Screening crystals of three elements for a particular elastic constant C44

Which of 13 crystals of three elements has an elastic constant C44 of 71.02 GPa, within 3.00 GPa? The elastic constant C44 is calculated with PBEsol in the unnamed code, one candidate at a time.

Earlier calculations provide the mean nearest-neighbour distance of each candidate, as listed below.

```json
[
  {"candidate": "In4SbP3", "structure": "R3m", "mean nearest-neighbour distance (Å)": 2.57},
  {"candidate": "MgTi2O4", "structure": "spinel", "mean nearest-neighbour distance (Å)": 1.97},
  {"candidate": "TiPtMo2", "structure": "P4_2/mmc", "mean nearest-neighbour distance (Å)": 2.55},
  {"candidate": "AuPd2Sn", "structure": "P3m1", "mean nearest-neighbour distance (Å)": 2.72},
  {"candidate": "TaGeC2", "structure": "R3m", "mean nearest-neighbour distance (Å)": 2.02},
  {"candidate": "Al4CuRu", "structure": "I422", "mean nearest-neighbour distance (Å)": 2.54},
  {"candidate": "LaScP", "structure": "I4/mmm", "mean nearest-neighbour distance (Å)": 2.88},
  {"candidate": "Sn2TeSe", "structure": "R-3m", "mean nearest-neighbour distance (Å)": 3.02},
  {"candidate": "NbAlC2", "structure": "P-6m2", "mean nearest-neighbour distance (Å)": 2.18},
  {"candidate": "TiCo2Si2", "structure": "I4/mmm", "mean nearest-neighbour distance (Å)": 2.32},
  {"candidate": "HfZn3Al3", "structure": "R-3m", "mean nearest-neighbour distance (Å)": 2.78},
  {"candidate": "Sc2GaN3", "structure": "P-3m1", "mean nearest-neighbour distance (Å)": 2.18},
  {"candidate": "ZrNi6Si4", "structure": "P-6m2", "mean nearest-neighbour distance (Å)": 2.30}
]
```

Previous results for crystals of three elements reveal that the mean nearest-neighbour distance and the elastic constant C44 tend to move in opposite directions, those with a larger mean nearest-neighbour distance mostly having a lower elastic constant C44. This helps to narrow the search. The search starts with In4SbP3, which gives 23.40 GPa. The last result lies below the target, which points to a crystal with a smaller mean nearest-neighbour distance. TaGeC2, at 2.02 Å, produces 47.87 GPa. Too low, then. Moving to a smaller mean nearest-neighbour distance leads to MgTi2O4 (1.97 Å), for which the calculation returns 69.25 GPa. This is the crystal the search was meant to find, and it took three runs to reach it.